# Finding the biaxial strain in the (001) plane that gives HfPtSi (Pnma) a chosen density

The aim here is to find the biaxial strain in the (001) plane at which the density of HfPtSi (Pnma) reaches 13.749 g/cm³, to within 0.030 g/cm³. This was done with calculations using PBEsol in VASP 6.6.1. It should be said that runs could only be carried out at -1, 0, +1 and +2 %, and no intermediate settings were considered.

At 0 %, the first calculation gives 14.118 g/cm³. It is known that stretching a crystal usually lowers its density. As the result up to this point was too high, this pointed towards +1 %, which gave 13.937 g/cm³. A linear estimate from the last two runs puts the target at roughly +2.0 %, so the next run was at +2 %, the closest setting available. It gives 13.757 g/cm³. This is within the tolerance, so the search ended here.